### Locating a given formation energy among crystals that contain calcium

Among 13 crystals that contain calcium, a crystal with a formation energy of -1.325 eV/atom, to within 0.090 eV/atom, was sought. Candidates were calculated one after another with PBEsol, using Quantum ESPRESSO.

Values of the volume per atom for each candidate were available from earlier calculations and are listed in the following table.

```
candidate,volume per atom (Å³)
CaHg (CsCl type),25.7
CaCd9Co2 (P6/mmm),19.7
Ca3PH3 (Pm-3m),22.0
BaCaTi2O6 (Cmcm),11.9
Ca2LiRuO6 (I4/m),10.8
CaCd5O6 (P-62m),15.3
SrCaPCl (P4/mmm),26.1
SrCaCr2O5 (Pmmm),11.8
CaGe2PbO6 (Fm-3m),10.9
CaFe2As2 (I4/mmm),15.8
CaTi2PbO6 (Cmcm),11.6
CaCu2GeSe2S2 (C2),21.5
Ca2SbI (R-3m),33.3
```

Earlier work on crystals that contain calcium had shown a general tendency for a larger volume per atom to accompany a higher formation energy, and the search followed this tendency. The first candidate was CaCu2GeSe2S2, whose formation energy came out as -0.686 eV/atom. To lower the result, a candidate with a smaller volume per atom was selected, namely CaFe2As2 (15.8 Å³). It gave -0.569 eV/atom. For CaFe2As2, the result moved in the wrong direction, so the volume per atom alone did not determine the outcome. Being too high, the result led to the choice of Ca2LiRuO6, a crystal with a smaller volume per atom of 10.8 Å³, which yielded -1.966 eV/atom. A linear estimate based on the last two results gave a volume per atom of about 13.1 Å³. The candidate BaCaTi2O6, with 11.9 Å³, was closest and resulted in -3.206 eV/atom. Against the expected tendency, BaCaTi2O6 gave a value further from the target, so the volume per atom could not account for everything. As the value fell short of the target, the next candidate was CaCd5O6, whose volume per atom was larger at 15.3 Å³. The result was -1.359 eV/atom. The value agreed with the target of -1.325 eV/atom, so this crystal was taken as the one sought.